The question here is which of 10 crystals of space group P4/mmm has a shear modulus of 9 GPa, within 2 GPa. I calculated the shear modulus for one candidate at a time with SevenNet-0 in SevenNet 0.13.0.

The table below lists the formation energy of each candidate, taken from earlier calculations.

```
candidate   formation energy (eV/atom)
Ba2Nb3PbO9                      -2.527
SrRu2PbO6                       -1.354
Mn2FeSnC                        -0.055
Sr2ScBiO6                       -2.380
Cs2HgPbBr6                      -1.265
HfTa2NbMo4                      -0.256
Na6IBrO2                        -1.377
Mg6InSn                         -0.094
Sc4AlGaN6                       -1.481
ZrHfGe2                         -0.669
```

Among crystals of space group P4/mmm, a higher formation energy has mostly gone with a lower shear modulus in earlier results. This guided the choice of candidates.

A first calculation for Ba2Nb3PbO9 gave 65 GPa. As the result was above the target, the next candidate needed a higher formation energy. Cs2HgPbBr6, with -1.265 eV/atom, gave 8 GPa. With this result inside the tolerance, this crystal is the one sought, found after two runs.